Runs with PBE in VASP are used to find a crystal with an elastic constant C44 of 218.0 GPa, within 7.0 GPa. There are 15 crystals that contain germanium to choose from, and they are calculated one at a time.

The table shows the volume per atom for each candidate. These values were obtained in earlier calculations.

\begin{tabular}{lrr}
\hline
candidate & structure & volume per atom (Å³) \\
\hline
Ge3N4 & Fd-3m & 10.25 \\
Sc3GaGe & Pm-3m & 25.29 \\
Si2Ge3Sn & I-4m2 & 24.33 \\
ZnGeO3 & R-3 & 10.35 \\
Pd3Ge & Cu3Au type & 15.19 \\
Si7Ge & P-4m2 & 20.79 \\
GeTe & R3m & 28.15 \\
Cs2GePbI6 & P4/mmm & 47.95 \\
TiGe2SnO6 & R3m & 13.36 \\
MgTiGeSnO6 & R3 & 12.11 \\
GeSn & wurtzite & 29.95 \\
GeC & zinc blende & 12.21 \\
LaTaGe2O8 & I-4m2 & 13.14 \\
SiGe3 & P-4m2 & 22.81 \\
Zn3Si2GeN6 & P31m & 11.16 \\
\hline
\end{tabular}

For crystals that contain germanium, earlier results link volume per atom and elastic constant C44. A higher value of one mostly comes with a lower value of the other. The choice of candidates follows this.

The first run is for MgTiGeSnO6. It gives 44.5 GPa. This is below the target. The next crystal is Ge3N4, whose volume per atom of 10.25 Å³ is smaller. It gives 213.2 GPa. The result matches the target of 218.0 GPa within the tolerance. The search ends with this crystal.